Among 11 crystals of space group R32 that contain oxygen, we look for one that reaches a band gap of 4.8 eV, within 0.2 eV, calculating each candidate with PBE in SIESTA. The following table collects the mean nearest-neighbour distance of the candidates, as earlier calculations give it.

<table>
<tr><th>candidate</th><th>mean nearest-neighbour distance (Å)</th></tr>
<tr><td>GaInO3</td><td>2.070</td></tr>
<tr><td>CdTiO3</td><td>2.027</td></tr>
<tr><td>HfHgO3</td><td>2.108</td></tr>
<tr><td>SrSc2SnO6</td><td>2.065</td></tr>
<tr><td>LaLuAl2O6</td><td>1.998</td></tr>
<tr><td>Ba2Au3Sb3O8</td><td>2.319</td></tr>
<tr><td>LiNb2AgO6</td><td>2.051</td></tr>
<tr><td>CdPbO3</td><td>2.240</td></tr>
<tr><td>LiTa2CuO6</td><td>2.008</td></tr>
<tr><td>YAlO3</td><td>2.031</td></tr>
<tr><td>SrLaSn2O6</td><td>2.228</td></tr>
</table>

To choose among the candidates, the search uses what earlier results show for crystals of space group R32 that contain oxygen, namely that a larger mean nearest-neighbour distance mostly comes with a smaller band gap.

A first calculation for LiNb2AgO6 yields 1.4 eV.

A smaller mean nearest-neighbour distance should raise the value, so we try LaLuAl2O6 (1.998 Å) and find 4.8 eV.

That matches the target of 4.8 eV, and the search stops after two runs.